### Finding the pressure that gives Sr2ZrHfO6 (P4/mmm) a target density

At which pressure does the density of Sr2ZrHfO6 (P4/mmm) reach 6.389 g/cm³, within 0.020 g/cm³? Calculations with SevenNet-l3i5 in SevenNet 0.13.0 answer this. Calculations are available only at the following settings: 0, 2.5, 5 and 10 GPa.

Starting at 0 GPa, the run gives 6.198 g/cm³.

The value so far is too low. Since pressure raises the density, the next run moves to 5 GPa, which gives 6.384 g/cm³. The result is close enough to the target of 6.389 g/cm³, and the search stops here.